We look for a crystal with a mean nearest-neighbour distance of 2.746 Å, give or take 0.030 Å, among 14 crystals that contain molybdenum. The mean nearest-neighbour distance is computed for one candidate after another, with PBE in Quantum ESPRESSO 7.5. The mean atomic mass of each candidate is known beforehand and is shown below.

```
candidate   structure  mean atomic mass (u)
CoRuMo2Si2       Pmmm                    68
W5Mo3N8          C2/m                    82
Ta2Co3Mo3        Amm2                   103
MoSiC2           P3m1                    37
NbMo5N6         P-3m1                    55
TaMo2       CdI2 type                   124
MoN          P6_3/mmc                    55
Ta3VMoC5          R3m                    75
Zr4Mo2NO        P-3m1                    73
MoP           WC type                    63
TaMoN2          P-3m1                    76
NiMo2        fluorite                    84
Zn2WMoO8          I-4                    45
WMoN2            Pmm2                    77
```

To pick the next candidate, it helps that in earlier results for crystals that contain molybdenum, those with a higher mean atomic mass mostly had a larger mean nearest-neighbour distance.

Our first calculation is for WMoN2 and gives 2.177 Å. Below the target. TaMo2 has a higher mean atomic mass, 124 u, and gives 2.757 Å. This crystal meets the requirement, which finishes the search after two runs.